### Finding a crystal with a chosen band gap among crystals of three elements

The task is to pick from 8 crystals of three elements the one whose band gap comes within 0.2 eV of 3.7 eV. Calculations with HSE12 in VASP are run for one candidate at a time. We start from structures that had already been relaxed with r2SCAN.

The table below gives the mean atomic mass of each candidate, which is known in advance.

| candidate | structure | mean atomic mass (u) |
|---|---|---|
| SrMgC4 | Cmmm | 27 |
| Ag3PSe4 | Pmn2_1 | 84 |
| KNbO3 | cubic perovskite | 36 |
| CsMgSb | P4/nmm | 93 |
| KMgSb | P4/nmm | 62 |
| Ga2BP3 | I-4m2 | 41 |
| ZrHf3O8 | P2/m | 63 |
| Ca3PbF8 | Pm-3m | 40 |

For crystals of three elements, earlier results indicate that mean atomic mass and band gap mostly run against each other. A higher mean atomic mass tends to mean a smaller value of band gap, and we let this steer the search.

Beginning with Ag3PSe4, we find 1.8 eV. We are below the target and therefore move to a lower mean atomic mass. For KMgSb, at 62 u, we find 2.1 eV. The value lies below the target, so the next candidate should have a lower mean atomic mass. We take Ga2BP3, with 41 u, and obtain 1.7 eV. The result for Ga2BP3 moved away from the target, against the rule of thumb, so the mean atomic mass is not all that counts. We continue the search. Since the result is too low, we choose SrMgC4, whose mean atomic mass of 27 u is lower. The calculation gives 3.7 eV. We have therefore found the crystal we were looking for, after four runs in total.